The share of In replaced by Al at which In2PO5 (P-1) has a band gap of 3.488 eV (tolerance 0.070 eV) is determined from a series of r2SCAN calculations with VASP 6.6.1. Calculations are available only at 0, 25, 50, 75 and 100 %.

The first run, at 25 %, gives 2.957 eV.

The value falls short of the target. One run does not show which way to go, so the next is at 0 %, giving 2.744 eV.

Since the result moved away from the target, the search turns to the other side, 50 %, giving 3.535 eV.

The deviation from the target 3.488 eV is within the tolerance, so the search stops here.

The table below gives every run in chronological order.

| share replaced (%) | band gap (eV) |
|---|---|
| 25 | 2.957 |
| 0 | 2.744 |
| 50 | 3.535 |